We search 10 crystals of four elements for a minimum direct gap of 7.60 eV, within 0.10 eV. Each candidate is calculated in turn with PBE0 in VASP. Structures were taken from an earlier relaxation with PBEsol.

We already have the mean atomic mass for every candidate, as follows.

```
candidate   structure  mean atomic mass (u)
YSc2InN4        I-4m2                  43.7
YScSi2O7           C2                  27.5
LiBePS4           I-4                  25.0
ScPb2BiO6      P4/mmm                  76.4
Nb2SnPb3O9      P-3m1                  71.3
Ba4GeTe4Se        R3m                 121.1
YSc2InN4           P1                  43.7
CaMgZnO3         P3m1                  29.6
Ca3Ti2SnO9     P4/mmm                  31.9
HfSiN2O            Cm                  50.1
```

Earlier results for crystals of four elements show that those with a higher mean atomic mass mostly have a smaller minimum direct gap. This guides the choice.

1. A first calculation on Ba4GeTe4Se gives 2.00 eV.
2. The value is below the target, so we pick a lower mean atomic mass. YScSi2O7 has 27.5 u and gives 7.57 eV.

This meets the target of 7.60 eV. The search ends here.